For Al2GaAs3 (P3m1), the density is to be brought to 4.127 g/cm³ within 0.010 g/cm³ by choosing the biaxial strain in the (0001) plane. Runs use PBEsol in GPAW. The available settings are -2.4, -1.2, 0, +1.2 and +2.4 %, and no others.

A first run is made at 0 %. It gives 4.195 g/cm³.
The value so far is too high. Since stretching a crystal usually lowers its density, the next setting is +1.2 %, on the side this points to. It gives 4.122 g/cm³.
That meets the target of 4.127 g/cm³ within the tolerance, so no further runs are needed.
Exactly 4.127 g/cm³ would lie at roughly +1.12 %, by interpolation between runs.